At which pressure does the lattice parameter c of AlGa2BN4 (P3m1) reach 9.817 Å, within 0.004 Å? We answer this with PBEsol calculations in VASP. We can run the calculation only at 0, 2, 4, 6 and 8 GPa.

The first run, at 6 GPa, gives 9.840 Å. The value so far is too high. Since pressure usually shortens the lattice parameters, the next run moves to 8 GPa, which gives 9.819 Å. Here the result reaches the target of 9.817 Å within the tolerance, and the search ends.